Strain along a shortest lattice vector under uniaxial stress needed to reach a target band gap in As2Se3 (single layer)

For As2Se3 (single layer), the question is which strain along a shortest lattice vector under uniaxial stress gives a band gap of 0.79 eV, within 0.01 eV. Calculations with PBEsol, run in VASP, are used to answer it. Keep in mind that runs exist only for -2.4, -1.2, 0, +1.2 and +2.4 %, so the answer must be one of these settings.

Run one is made at +2.4 %. It gives 0.56 eV.
Run one used an extreme setting and fell short of the target. With only one direction left to try, +1.2 % came next and gave 0.63 eV.
The last two results, joined by a straight line, reach the target at about -1.5 %. Taking the nearest available setting, -1.2 %, gives 0.76 eV.
The value came closer to the target but did not reach it, so the next run is at -2.4 %, further along. The result is 0.81 eV.
No available setting meets the target. Of the neighbouring settings -2.4 % and -1.2 %, whose results bracket 0.79 eV, neither is close enough, and -2.4 % comes nearest with 0.81 eV. Linear interpolation between them puts the target at about -1.9 %.